### Which strain along [001] under uniaxial stress gives SiO2 (I-42d) the minimum direct gap we want

Take SiO2 (I-42d). Which strain along [001] under uniaxial stress gives it a minimum direct gap of 6.369 eV, to within 0.005 eV? We'll find out by running r2SCAN in Quantum ESPRESSO 7.5. Before these runs, the structures had already been relaxed, using PBEsol. The choices are -2, -1, 0, +1 and +2 %. Those are the only settings we can run.

At -1 %, the result is 6.389 eV. That's our starting point. We're above the target. Which way to move? One run can't say. So we try -2 %, and get 6.409 eV. The straight line through the last two results reaches the target near 0.0 %. So next is 0 %, the closest we have. That gives 6.367 eV. That is within the tolerance. We stop here.